The task is to find, among 12 crystals that contain indium, one with a minimum optical phonon frequency of 55.5 cm⁻¹ within 3.0 cm⁻¹. Candidates are calculated one by one with PBE in VASP.

The following table lists the bulk modulus for every candidate, taken from earlier calculations.

| candidate | bulk modulus (GPa) |
|---|---|
| AlIn4As4P (R3m) | 53.36 |
| In3As2P (P3m1) | 51.59 |
| GaInSbN (P3m1) | 62.85 |
| In2AsN (P-4m2) | 72.86 |
| AlInSe3 (R32) | 64.16 |
| Y2ScInN4 (C2/m) | 164.94 |
| AlGa3InSb5 (Imm2) | 43.56 |
| Na2LiInP2 (P-4m2) | 37.74 |
| InAu (P4/mmm) | 70.22 |
| In3BrCl2 (P-6m2) | 17.37 |
| Al4InSb5 (R3m) | 46.82 |
| AlGa2InO6 (P-3m1) | 180.17 |

The search is guided by a trend seen in earlier results for crystals that contain indium: where the bulk modulus is higher, the minimum optical phonon frequency is mostly higher as well.

1. The calculation for Y2ScInN4 comes first and yields 105.0 cm⁻¹.
2. Too high, so the search moves to a lower bulk modulus. The choice is In2AsN, with 72.86 GPa, which gives 67.9 cm⁻¹.
3. By a linear estimate, the target lies at a bulk modulus of about 42.08 GPa. The next candidate is AlGa3InSb5, nearest at 43.56 GPa, with a result of 35.5 cm⁻¹.
4. Drawing a straight line through the last two results gives a bulk modulus of about 61.65 GPa. GaInSbN, with 62.85 GPa, lies nearest and yields 54.9 cm⁻¹.

This crystal meets the target of 55.5 cm⁻¹ within the tolerance and is the one that was looked for.